## Screening crystals of four elements for a given value of maximum zone-centre phonon frequency without LO shift

This section searches 13 crystals of four elements for one whose maximum zone-centre phonon frequency without LO shift is 651.9 cm⁻¹, within 20.0 cm⁻¹. Each candidate is calculated in turn with MACE-MPA-0+D3(BJ) in MACE 0.3.16. The table below collects the mean nearest-neighbour distance of the candidates, as found in earlier calculations.

<table>
<tr><th>candidate</th><th>mean nearest-neighbour distance (Å)</th></tr>
<tr><td>Al3BP2N2 (P-4m2)</td><td>1.945</td></tr>
<tr><td>KYHf2O6 (I-42m)</td><td>2.172</td></tr>
<tr><td>HfTiAs2Br2 (Pm)</td><td>2.608</td></tr>
<tr><td>BaSrTi2O6 (Cm)</td><td>2.058</td></tr>
<tr><td>SiGe2PbO8 (P3m1)</td><td>1.710</td></tr>
<tr><td>Sr2HfSnO6 (P4/m)</td><td>2.177</td></tr>
<tr><td>Bi2Sb2Te3S3 (C2/m)</td><td>2.831</td></tr>
<tr><td>Zr4BiSb3O14 (R-3m)</td><td>2.160</td></tr>
<tr><td>BaSrHf2O6 (Imm2)</td><td>2.197</td></tr>
<tr><td>La2YAlO6 (P3m1)</td><td>2.224</td></tr>
<tr><td>La2Ag2Ge3O10 (I4/mmm)</td><td>2.002</td></tr>
<tr><td>CdCu2GeTe4 (I-4)</td><td>2.597</td></tr>
<tr><td>HfTi2Pb3O9 (Cmmm)</td><td>2.107</td></tr>
</table>

Since earlier results for crystals of four elements show that those with a larger mean nearest-neighbour distance mostly have a lower maximum zone-centre phonon frequency without LO shift, the mean nearest-neighbour distance of each candidate offered a guide to where its maximum zone-centre phonon frequency without LO shift would lie.

Sr2HfSnO6 is calculated first. Its maximum zone-centre phonon frequency without LO shift is 744.1 cm⁻¹.

The result is too high. Turning to a larger mean nearest-neighbour distance, the next candidate is La2YAlO6 (2.224 Å), which gives 641.7 cm⁻¹.

The crystal therefore meets the condition, and no further candidates need to be checked.